The search looks among 10 crystals with the cubic perovskite structure for one with a lattice parameter a of 5.7439 Å, within 0.0700 Å. Each candidate is calculated in turn with PET-MAD-S 1.6 in UPET. The mean atomic mass of each candidate is already known. It is listed below.

```json
[
  {"candidate": "CsCaBr3", "mean atomic mass (u)": 82.54},
  {"candidate": "BaPbO3", "mean atomic mass (u)": 78.51},
  {"candidate": "RbPbI3", "mean atomic mass (u)": 134.67},
  {"candidate": "KMgF3", "mean atomic mass (u)": 24.08},
  {"candidate": "ZnAgF3", "mean atomic mass (u)": 46.05},
  {"candidate": "RbNbF3", "mean atomic mass (u)": 47.07},
  {"candidate": "RbMgF3", "mean atomic mass (u)": 33.35},
  {"candidate": "MoPbO3", "mean atomic mass (u)": 70.23},
  {"candidate": "NaMgF3", "mean atomic mass (u)": 20.86},
  {"candidate": "CsMgF3", "mean atomic mass (u)": 42.84}
]
```

In crystals with the cubic perovskite structure, the mean atomic mass and the lattice parameter a mostly rise together, as earlier results show. Those with a higher mean atomic mass thus tend to have a larger lattice parameter a. This guided the search.

The first candidate is RbMgF3. Its lattice parameter a is 4.0559 Å. The result is below the target. So the next candidate has a higher mean atomic mass: CsCaBr3, at 82.54 u. It gives 5.7060 Å. The value for CsCaBr3 is 5.7060 Å, which meets the target of 5.7439 Å. Two runs were needed.